It was to be determined which of 11 films with (001) faces has a work function of 4.346 eV within 0.030 eV. Candidates were calculated one after the other using GPAW 26.7.0 at the PBEsol level. For each candidate, the mean nearest-neighbour distance was determined in earlier calculations. These values are listed in the following table.

\begin{tabular}{lrrr}
\hline
candidate & crystal structure & film & mean nearest-neighbour distance (Å) \\
\hline
VO2(001) & rutile & 7.0 Å & 1.825 \\
Nb2W4Mo3(001) & – & 14 Å, Nb at the surface & 2.707 \\
CaSi(001) & Cmcm & 9.7 Å & 2.731 \\
MoSi2(001) & I4/mmm & 15.6 Å & 2.559 \\
Ti(001) & fcc & 4.1 Å & 2.695 \\
Ag(001) & fcc & 8.1 Å & 2.842 \\
Ga4Ni3(001) & C2/m & 9.1 Å & 2.375 \\
Ti2SiGe3(001) & P2/c & 8.7 Å & 2.561 \\
GaRu2Bi(001) & P2\_1 & 10.1 Å & 2.567 \\
HfGe2(001) & Cmcm & 7.5 Å & 2.626 \\
PtAs2(001) & C2/m & 22.1 Å & 2.513 \\
\hline
\end{tabular}

For films with (001) faces, it was found earlier that the work function is mostly smaller where the mean nearest-neighbour distance is larger. This trend is used in selecting candidates. The first candidate was PtAs2(001), for which a work function of 4.728 eV was obtained. The value exceeds the target. Accordingly, Ag(001), whose mean nearest-neighbour distance is larger at 2.842 Å, was calculated next and yielded 4.362 eV. The target of 4.346 eV is thus met within the tolerance, and the search is concluded after two runs.